At what biaxial strain in the (001) plane does LaCuSeO (P4/nmm) arrive at an electronic permittivity of 8.101, give or take 0.006? The search below answers this with PBE calculations in VASP 6.6.1. Runs are available at -2, -1, 0, +1 and +2 % and at no other settings.

To begin with, a run at −2 % gives 8.069. The search began at the edge of the range, where the result turned out too low. That narrowed the options to settings on one side only, and the following run, with 0 %, gives 8.101. This result is close enough to the target of 8.101, and the search stops.